# Candidates from films with (110) faces for a required ionisation energy

Using BLYP in SIESTA 5.4.2, calculate the ionisation energy of 8 films with (110) faces one by one until one comes to 4.83 eV within 0.09 eV. Before these runs the structures were relaxed with a different method, PBE.

Band gap for each candidate, from earlier calculations:

```
candidate,crystal structure,film,band gap (eV)
Pb6SeS5(110),P2/m,3.7 Å,0.7
SiO2(110),C222_1,4.4 Å,5.6
In2AsP(110),–,"8 Å, As at the surface",1.1
Cs3K2Cl5(110),P4/mmm,8.6 Å,4.5
InP(110),–,"8 Å, P at the surface",1.3
Lu2Si2O7(110),C2/m,10.7 Å,4.1
In2PN(110),–,"8 Å, N at the surface",0.2
In2SbP(110),–,"8 Å, Sb at the surface",0.7
```

For films with (110) faces, a larger band gap has mostly gone with a higher ionisation energy in earlier results. This guides the choice here. For Lu2Si2O7(110), taken first, the calculated ionisation energy is 6.24 eV. Since the last result is too high, tried InP(110) (a smaller band gap, 1.3 eV) and got 4.87 eV. This is the crystal sought (target 4.83 eV). Search stopped after two runs.